Formation energy screening of crystals that contain silver against a target value

Using VASP 6.6.1 with PBEsol, the formation energy is calculated for candidates from 10 crystals that contain silver, one at a time, until one reaches −1.26 eV/atom within 0.07 eV/atom. The mean atomic mass is already known for every candidate and is listed below.

| candidate | structure | mean atomic mass (u) |
|---|---|---|
| CsKAgSbCl6 | P4/nmm | 61.4 |
| AgAu2N | P4/mmm | 129.0 |
| RbAg3Br4 | Pm-3m | 91.1 |
| CsRbAgBiCl6 | F-43m | 74.8 |
| Ag4AsCl | R-3m | 90.3 |
| LuInAg2 | Heusler | 126.4 |
| In3AgAu2Sn6 | Cm | 129.9 |
| InAg7O4 | R-3m | 77.8 |
| NiAgIr6 | P-6m2 | 165.0 |
| Ag2SiF6 | Fm-3m | 39.8 |

Previous results show a tendency, within crystals that contain silver, for a higher mean atomic mass to go with a higher formation energy. This informs the order in which candidates are examined.

The search starts with AgAu2N, which gives 0.74 eV/atom.

With the value above the target, a candidate with a lower mean atomic mass is needed, and Ag2SiF6 (39.8 u) gives −2.17 eV/atom.

A straight line through the two most recent results gives an estimated mean atomic mass of 67.7 u for the target. CsKAgSbCl6, whose mean atomic mass of 61.4 u is the nearest available, gives −1.30 eV/atom.

This meets the target of −1.26 eV/atom to within tolerance, and the search among the crystals ends.